Which of 9 crystals with the wurtzite structure has a minimum direct gap of 2.5 eV, within 0.2 eV? We calculate the minimum direct gap for one candidate at a time, with PW91 in FLEUR. We take the structures as relaxed with PBEsol.

The table gives the known mean atomic mass of each candidate.

| candidate | mean atomic mass (u) |
|---|---|
| SnC | 65.36 |
| GaP | 50.35 |
| BeO | 12.51 |
| CuCl | 49.50 |
| MgSe | 51.64 |
| LiCl | 21.20 |
| AlN | 20.49 |
| AlSb | 74.37 |
| AlP | 28.98 |

For crystals with the wurtzite structure, earlier results link the two properties: when the mean atomic mass is higher, the minimum direct gap is mostly smaller. We choose candidates with this in mind. The first candidate is SnC. Its minimum direct gap comes out as 1.0 eV. We need a higher value, so we move to a lower mean atomic mass. MgSe has 51.64 u and gives 2.6 eV. This is within the tolerance of the target, and the search stops after two runs.